# Finding the strain along [001] under uniaxial stress that gives AlFeNi2 (P4/mmm) a chosen mean nearest-neighbour distance

Using VASP with PBE, runs at several values of the strain along [001] under uniaxial stress are made until the mean nearest-neighbour distance of AlFeNi2 (P4/mmm) is within 0.0010 Å of 2.5031 Å. Runs are available only at the following settings: -1.5, 0, +1.5 and +3 %.

The first calculation is done at 0 % and comes out at 2.4962 Å. At this point the value is too low. We know that stretching a crystal usually moves its atoms apart. Following that, the next choice is +1.5 %, and the result is 2.5037 Å. This is close enough to 2.5031 Å, so no further runs are needed.